Searching crystals of space group R32 for a target volume per atom

Which of 15 crystals of space group R32 has a volume per atom of 20.57 Å³, within 0.50 Å³? We calculate the volume per atom with SevenNet-0 in SevenNet 0.13.0, one candidate after another.

For all candidates, the mean atomic mass is known in advance, as the following table shows.

| candidate | mean atomic mass (u) |
|---|---|
| LaLu2YO6 | 67.4 |
| NaLiNb2S6 | 40.8 |
| Zr3Mo3Bi2 | 122.4 |
| MgGeO3 | 29.0 |
| MgSnO3 | 38.2 |
| ScAlO3 | 24.0 |
| Ti3Nb3Bi2 | 105.0 |
| Ru5Mo3 | 99.2 |
| Sr3EuSi8 | 53.3 |
| TaNbH2O6 | 37.2 |
| CaZrAl2O6 | 28.1 |
| MgSiO3 | 20.1 |
| YScO3 | 36.4 |
| YAl2GaO6 | 30.9 |
| Ti2SnPbO6 | 51.8 |

Earlier results for crystals of space group R32 show that those with a higher mean atomic mass mostly have a larger volume per atom. This guides the choice of candidates.

For the first candidate, Ti2SnPbO6, the calculation yields 12.38 Å³. Since the result is too low, the next candidate has a higher mean atomic mass. We choose Ti3Nb3Bi2 (105.0 u) and obtain 19.13 Å³. Drawing a straight line through the two latest results, we expect the target at a mean atomic mass of about 116.3 u. We take Zr3Mo3Bi2, at 122.4 u the closest left, and obtain 20.67 Å³. The result matches the target within the tolerance, which identifies this crystal as the one sought.